**Tuning the longitudinal speed of sound of RbCl (rock salt) by share of Rb replaced by Ag**

Exercise: at which share of Rb replaced by Ag does the longitudinal speed of sound of RbCl (rock salt) reach 3.30 km/s, within 0.01 km/s? Calculations with PBEsol in VASP answer this. The available settings are limited to 0, 25, 75 and 100 %.

A first run at 25 % yields 3.15 km/s. This is too low, and one run cannot show which way to go, so a second run is made at 75 %. It gives 3.30 km/s. Close enough to 3.30 km/s, within the tolerance. Done.